Find the shear strain between [1-100] and [11-20] for which the band gap of Si (P6_3/mmc) equals 0.281 eV, within 0.020 eV. The calculations use PBE and run in Elk 10.4.9. Structure relaxation was done earlier, with PBEsol. The runs can be done at 0, +0.75, +1.5 and +2.25 %. No other settings are possible.

At 0 %, the first calculation gives 0.411 eV.
The first run used a setting at one end of the range, and its value is too high. Only settings on one side remain. The next run uses +0.75 %. It gives 0.327 eV.
By a linear estimate, the target is reached at about +1.16 %. We take +1.5 %, the nearest setting. The run gives 0.243 eV.
Compare the neighbouring settings +0.75 % and +1.5 %. One result lies above 0.281 eV and one below. Neither is within the tolerance, so no setting fits. The nearer result belongs to +1.5 %: 0.243 eV. A straight line between them meets the target at about +1.16 %.